## Selecting from crystals of space group Pm-3m by entropy at 298 K

Which of 8 crystals of space group Pm-3m has an entropy at 298 K of 29.74 J/(K·mol of atoms), within 1.00 J/(K·mol of atoms)? The search answers this by calculating one candidate at a time with PET-OMAD-S in UPET.

The table below lists the known mean atomic mass of each candidate.

```
candidate  mean atomic mass (u)
Y4BiAs3                      99
Ti3AlN4                      28
Ba3SrCl8                     65
La4P3Se                      91
Ti4C3N                       30
YSc3Sb4                      89
LuRh3B                       99
TiGa3N4                      39
```

Among crystals of space group Pm-3m, a higher mean atomic mass mostly goes with a higher entropy at 298 K. The search uses this to pick candidates.

The first candidate is Ti4C3N. Its entropy at 298 K comes out as 13.00 J/(K·mol of atoms).

Too low a value calls for a higher mean atomic mass. The next candidate is Ba3SrCl8, at 65 u. The result is 41.47 J/(K·mol of atoms).

Too high a value calls for a lower mean atomic mass. The next candidate is TiGa3N4, at 39 u. The result is 18.68 J/(K·mol of atoms).

The mean atomic mass of the wanted crystal is expected between 39 u and 65 u. This follows from the results so far and the rule used in the search. No untried candidate falls between these values. The search closes after three runs. The nearest result is that of TiGa3N4, at 18.68 J/(K·mol of atoms).